The target is a mean nearest-neighbour distance of 2.590 Å for WMoTeSe3 (P3m1), within 0.001 Å. The setting to vary is the biaxial strain in the (0001) plane. Each run uses rev-vdW-DF2 in VASP 6.6.1. The choice of setting is limited to -0.8, 0, +0.8 and +1.6 %.

Start at 0 %. The result is 2.579 Å.

The result is too low. Recall that stretching a crystal usually moves its atoms apart. We therefore try +1.6 % and get 2.590 Å. That is close enough. The search took two runs.